Searching crystals that contain sulfur for a given band gap

The question is which of 14 crystals that contain sulfur has a band gap of 3.37 eV, within 0.10 eV. I calculated the band gap with HSE06@PBE in GPAW, one candidate at a time. Structural relaxation was done separately, with PBE, before any of these values were calculated.

For each candidate, the mean atomic mass is already available:

```
candidate	mean atomic mass (u)
Zn6Te5S (Cm)	89
NaPSeS (R3m)	41
MgCdS2 (R-3m)	50
Zn3Cd2Hg3S8 (P3m1)	80
Na2BiSbSeS3 (Imm2)	69
GaIn2BiS6 (R3)	70
MgZn2TeS2 (Imm2)	58
K6SO5 (P31m)	29
Pb12TeSeS10 (C2/m)	126
Mg3CdS4 (P-43m)	39
MgZn3S4 (Pmm2)	44
Zn3SeS2 (P3m1)	57
Zn4TeSe2S (I-4)	72
Tl3AsS3 (R3m)	112
```

Looking at earlier results for crystals that contain sulfur, those with a higher mean atomic mass tend to have a smaller band gap. I used that to pick candidates. Starting with Zn3SeS2, the calculated band gap is 2.45 eV. That's too low, so next is a crystal with a lower mean atomic mass: K6SO5, at 29 u. It gives 3.34 eV. This one meets the target of 3.37 eV, so the search ends here after two runs.